Using GPAW with LDA, we screen 11 crystals with the half-Heusler structure one by one for a minimum optical phonon frequency of 199.2 cm⁻¹ within 3.0 cm⁻¹.

From earlier calculations, the candidates have the following bulk moduli:

```
candidate,bulk modulus (GPa)
ScRhSe,136.0
ZrAlAu,136.5
TiCoAs,194.2
ZrPtGe,167.6
TaFeSb,204.3
TiCoBi,150.5
TiRhSb,166.6
AlGaAu,115.0
TiIrSb,182.5
LuHgSn,70.5
TiNiGe,174.6
```

Earlier results for crystals with the half-Heusler structure show that a higher bulk modulus mostly goes with a higher minimum optical phonon frequency, which guides the choice.

The first candidate, TiCoAs, gives 265.7 cm⁻¹.

Too high. A lower bulk modulus is needed, so ScRhSe (bulk modulus 136.0 GPa) is calculated, giving 172.7 cm⁻¹.

Linear estimation suggests a bulk modulus of about 152.6 GPa. Among those left, TiCoBi (150.5 GPa) is closest, with a result of 213.0 cm⁻¹.

From a straight line through the last two points, the target lies at a bulk modulus near 145.5 GPa. We calculate ZrAlAu (136.5 GPa) and obtain 200.7 cm⁻¹.

This crystal is the one sought, and the search ends.